# A search of films that contain tellurium for a prescribed electron affinity

Among 12 films that contain tellurium, we seek a crystal whose electron affinity equals 3.700 eV to within 0.030 eV. Candidates are calculated one after the other with r2SCAN, using GPAW 26.7.0. The structures used here are those obtained earlier by relaxation with PBEsol. Values of the band gap are available for every candidate from prior calculations. They are given in the table.

\begin{tabular}{lrrr}
\hline
candidate & crystal structure & film & band gap (eV) \\
\hline
Hf3Sn3Te2S10(110) & – & 8 Å, Te at the surface & 0.52 \\
Al2TeC(11-20) & R3m & 7.2 Å & 1.10 \\
CdPbTe2(11-20) & R-3m & 4.4 Å & 1.31 \\
Zn2Cd2TeSe3(010) & Cm & 4.2 Å & 2.82 \\
ZnCdTe2(110) & I-42d & 11.1 Å & 2.02 \\
Zn2TeSe(10-10) & – & 7 Å, Se at the surface & 2.41 \\
NaLiGa2Te4(100) & I-4 & 13.5 Å & 1.84 \\
CdHgTeSe(11-20) & P3m1 & 4.5 Å & 2.10 \\
PtTeSe(11-20) & P3m1 & 3.9 Å & 0.49 \\
Cd2TeS(11-20) & P3m1 & 4.3 Å & 2.71 \\
CdSnTeSe(11-20) & R3m & 8.5 Å & 0.82 \\
Li2In2TeS3(11-20) & – & 8 Å, Te at the surface & 2.29 \\
\hline
\end{tabular}

Among films that contain tellurium, a larger band gap has mostly gone with a smaller electron affinity in earlier results, and the choice is made accordingly.

1. The search begins with Zn2TeSe(10-10). Its electron affinity is 3.520 eV.
2. Since the value is too low, the search moves to a smaller band gap and takes CdHgTeSe(11-20) (2.10 eV), which yields 3.599 eV.
3. A linear estimate from the last two results puts the target near a band gap of 1.70 eV. The closest remaining candidate is NaLiGa2Te4(100), with 1.84 eV, which yields 3.704 eV.

The crystal thus meets the target of 3.700 eV, and no further candidate is examined.